Objective: a bulk modulus of 90.15 GPa ± 2.00 GPa for Si (diamond), reached by adjusting the share of Si replaced by Ge. Method: PBEsol, run in GPAW. Only 0, 37.5, 62.5, 75 and 100 % are available as settings for the runs.

Starting at 62.5 %, the result is 78.34 GPa. The value falls short of the target. To establish which way to go, a run at 37.5 % follows. It gives 84.56 GPa. By a linear estimate the target lies at about 15 %. The nearest setting, 0 %, is run next and gives 93.62 GPa. The target of 90.15 GPa lies between the results for 0 % and 37.5 %, which are neighbouring settings, but neither result falls within tolerance. The closest is 0 %, at 93.62 GPa. Linear interpolation between the two reaches the target at about 14 %. The search ends without a matching setting.